At which biaxial strain in the (0001) plane does the mean nearest-neighbour distance of P (R-3m) come to 2.288 Å, within 0.002 Å? Calculations with r2SCAN+D3(BJ), run in VASP, are used to settle this. The available settings are -3, -2, -1 and 0 %, and runs at any other setting are not possible.

A first calculation at -2 % yields 2.265 Å. It is known that stretching a crystal usually moves its atoms apart. With the value so far too low, the workflow continues on the side this indicates and calculates -1 %, which yields 2.276 Å. From the last two points, a linear estimate places the target at roughly +0.1 %. The run at 0 %, the closest setting on offer, returns 2.287 Å. This result lies within the tolerance around the target of 2.288 Å, so the search stops here after three runs.